### Screening bismuth-doped crystals for a target substitution energy

Calculations with SevenNet-l3i5+D3(BJ), performed in SevenNet 0.13.0 for one candidate at a time, are used to find which of 12 bismuth-doped crystals has a substitution energy of 1.144 eV to within 0.100 eV. Values of the change in volume per atom from earlier calculations are listed below for all candidates.

| candidate | crystal structure | defect | change in volume (%) |
|---|---|---|---|
| KMgAs | Pmmn | Bi-doped, −3% biaxial strain in the (100) plane, cell of 24 atoms | 1.85 |
| GeSnSe3S | P3m1 | Bi-doped, −1.6% biaxial strain in the (0001) plane, cell of 24 atoms | -0.42 |
| MoSnS4 | P-6m2 | Bi-doped, cell of 24 atoms | 2.04 |
| Sn2Se3S | P3m1 | Bi-doped, cell of 24 atoms | 1.08 |
| Mo4Te3Se5 | P3m1 | Bi-doped, cell of 36 atoms | 0.39 |
| Mo2Te3Se | P3m1 | Bi-doped, cell of 24 atoms | 1.80 |
| ZnBeO2 | I-42d | Bi-doped, cell of 32 atoms | 3.59 |
| Hf2Se3S | P-3m1 | Bi-doped, cell of 36 atoms | 1.39 |
| ZrHfSeS3 | P3m1 | Bi-doped, cell of 24 atoms | 0.32 |
| Ag3SbS3 | R3c | Bi-doped, cell of 28 atoms | -0.37 |
| MoTeSe | P-6m2 | Bi-doped, cell of 24 atoms | 5.14 |
| Mo2TeS3 | P3m1 | Bi-doped, cell of 24 atoms | 0.57 |

Among bismuth-doped crystals, a larger change in volume per atom has in earlier results mostly gone with a higher substitution energy, and the selection is guided accordingly.

The first candidate is Bi-doped KMgAs, with a calculated substitution energy of 2.045 eV. As the result exceeds the target, the next candidate should have a smaller change in volume per atom. Bi-doped Mo2TeS3, at 0.57 %, is chosen and yields 0.548 eV. According to a linear estimate based on the last two results, the target corresponds to a change in volume per atom of about 1.08 %. Bi-doped Sn2Se3S, at 1.08 %, is the closest candidate remaining and gives 1.170 eV. This crystal therefore meets the target of 1.144 eV, and the search concludes after three runs.